## A survey of crystals that contain platinum in search of a wanted volume per atom

The question here is which of 16 crystals that contain platinum has a volume per atom of 16.198 Å³, within 0.200 Å³. The volume per atom is calculated with EAM in LAMMPS 22 Jul 2025, one candidate at a time. The mean atomic mass of each candidate is already known and is listed below.

```
candidate	mean atomic mass (u)
Fe2CoNi2Pt3 (Fmm2)	109.2
Cu3Ag3Pt (Cmcm)	101.3
Fe2CoPt (Cmmm)	91.4
Fe8Co7Pt (P4/mmm)	65.9
Al2Cu4Pt (R3m)	71.9
Ni2Cu4Pt (R3m)	81.0
PdPt3Mo2 (Pmm2)	147.3
Fe3Co4Pt (P4/mmm)	74.8
TiAu7Pt (Imm2)	180.2
TiAu4Pt4 (Cm)	179.6
Fe2Co3Pt3 (R3m)	109.2
Fe2CoNi8Pt (Amm2)	69.6
Co4NiCu2Pt (P2/m)	77.1
FeNiCu5Pt (Amm2)	78.4
CuPt2W (P4/mmm)	159.4
TiAl3Pt (P3m1)	64.8
```

In earlier results for crystals that contain platinum, the mean atomic mass and the volume per atom mostly rise together, those with a higher mean atomic mass having a larger volume per atom. We follow this trend in choosing. The search opens with Fe2CoPt, whose volume per atom is 11.919 Å³. The value lies below the target, so the next candidate should have a higher mean atomic mass. We choose TiAu4Pt4 (179.6 u) and obtain 16.137 Å³. This is the crystal that was sought, so the search ends here.